# Finding the biaxial strain in the (0001) plane that gives KYS2 (R-3m) a chosen strain normal to the plane

Using PBE in the unnamed code, I searched for the biaxial strain in the (0001) plane at which KYS2 (R-3m) has a strain normal to the plane of 0.9 %, with a tolerance of 0.2 %. Only a fixed set of settings was available for the calculations, namely -3, -1.5, +1.5 and +3 %, so the answer has to be one of these.

I started at +1.5 %, which gives −0.9 %. It is known that a crystal that is stretched in a plane usually gets thinner across it. As the result up to this point was too low, this pointed towards −3 %, which gave 1.9 %.

A linear estimate based on the last two runs gives about −1.4 %. The nearest available setting is −1.5 %, and there the result is 0.9 %. The result is within the tolerance of the target, so the search finished after three runs.